### Al3InN4 (Pm): finding the biaxial strain in the (001) plane that gives a chosen minimum direct gap

For Al3InN4 (Pm), the minimum direct gap depends on the biaxial strain in the (001) plane. Runs with PBE in VASP 6.6.1 are used to find where it equals 1.86 eV, within 0.01 eV. Only the settings 0, +1.5, +3 and +4.5 % can be computed.

A first calculation at +4.5 % gives 1.77 eV.
The opening run sat at one end of the range of settings. Its value is too low. This leaves only the settings on one side. The search continues with +3 %, which yields 1.86 eV.
This meets the target of 1.86 eV within the tolerance. The search stops after two runs.